Search among crystals that contain boron for a specified band gap

The aim of this search is to identify, among 12 crystals that contain boron, one whose band gap equals 2.572 eV to within 0.100 eV. Each candidate was calculated individually with Quantum ESPRESSO at the PBEsol level. For reference, the values of formation energy obtained in earlier calculations are summarised below for all candidates.

```
candidate           formation energy (eV/atom)
AlGaInB5N8 (Pm)                          −0.63
GePbB2O6 (R-3)                           −2.02
Al3B5N8 (Cm)                             −1.09
InBSBr4 (F-43m)                          −0.01
Ba3Sn2B6O16 (P-1)                        −2.47
FePtB2 (I-4m2)                           −0.14
InB5As3N3 (Cm)                           −0.18
B5SbAs2P2 (I-4m2)                        −0.04
Al2GaB2N5 (R3m)                          −0.91
WB2 (P6/mmm)                             −0.13
Ti2Ta4NbVB8 (C2/m)                       −0.57
Sc2GaInB2N6 (C2)                         −0.75
```

The choice of the next candidate draws on earlier results for crystals that contain boron, in which a higher formation energy was mostly accompanied by a smaller band gap. Starting with Ti2Ta4NbVB8, the calculated band gap is 0.000 eV. This is too low, so a crystal with a lower formation energy was chosen next: GePbB2O6, with a formation energy of −2.02 eV/atom. It gives 3.714 eV. The value lies above the target. The next candidate, Al2GaB2N5, has a higher formation energy of −0.91 eV/atom and yields 2.567 eV. This crystal is therefore the one sought, and the search ends here.